Finding the biaxial strain in the (110) plane that gives LiCl (rock salt) a target minimum direct gap

Runs with PBEsol in Quantum ESPRESSO are used to find the biaxial strain in the (110) plane at which the minimum direct gap of LiCl (rock salt) equals 6.38 eV within 0.01 eV. Calculations are available only at the following settings: -2, -1, 0, +1 and +2 %.

A first calculation at 0 % yields 6.35 eV. Since the result is too low and one run cannot tell the direction, a second run follows at -2 %. It gives 6.40 eV. From the last two runs, a linear estimate gives about -1.2 %. The closest available setting, -1 %, yields 6.38 eV. With this value inside the tolerance, no further runs are needed.